The question is which of 12 crystals of space group C2/m that contain chlorine has a band gap of 3.523 eV, within 0.200 eV. The band gap is calculated for one candidate at a time with PBE+D3 in CP2K.

The table below gives the mean atomic mass of each candidate, which is already available.

```
candidate,mean atomic mass (u)
CaCdCl4,49.05
CaMgCl4,34.36
AlCl3,33.33
Mg3Bi2S2Cl8,55.91
InAuCl4,75.60
MgCdCl4,46.42
Bi4PClO4,96.63
NaInCl4,46.60
InCuCl4,53.36
Cd3Bi2S2Cl8,73.53
Hg3Bi2S2Cl8,91.16
Zn3Bi2S2Cl8,64.12
```

Since earlier results for crystals of space group C2/m that contain chlorine show that a higher mean atomic mass mostly comes with a smaller band gap, that relation is used to decide which candidate to try.

1. For the first candidate, InAuCl4, the calculated band gap is 0.750 eV.
2. The result is too low, so a crystal whose mean atomic mass is lower comes next. That is CaMgCl4 (34.36 u), which gives 4.639 eV.
3. Following a linear estimate based on the last two results, a mean atomic mass near 46.19 u should hit the target. Among the candidates left, MgCdCl4 (46.42 u) is nearest and gives 3.779 eV.
4. A linear estimate from the last two results points to a mean atomic mass of roughly 50.01 u. The nearest remaining crystal is CaCdCl4 (49.05 u), and its result is 3.638 eV.

Since this meets the target value 3.523 eV, the search is finished.